**Progress on finding the thickness of a film with (11-20) faces that gives TaNbCN (P3m1) the wanted mean nearest-neighbour distance**

Our aim was to locate the thickness of a film with (11-20) faces at which TaNbCN (P3m1) has a mean nearest-neighbour distance of 2.077 Å, allowing a deviation of 0.004 Å, and we did this through a series of r2SCAN calculations in VASP. The calculations could only be carried out at 4.5, 6, 7.5 and 9 Å, so the answer has to be read from these settings.

At 4.5 Å, the first calculation returned 2.037 Å. Since the first result was too low and had come from a setting at the edge of the range, every remaining candidate lay on a single side of it. The search moved to 7.5 Å, and this run gave 2.095 Å. Since the results at 4.5 Å and 7.5 Å bracket the target, the next run was placed at 6 Å, in between, and gave 2.077 Å. This lies within the tolerance, so the search ended here after three runs.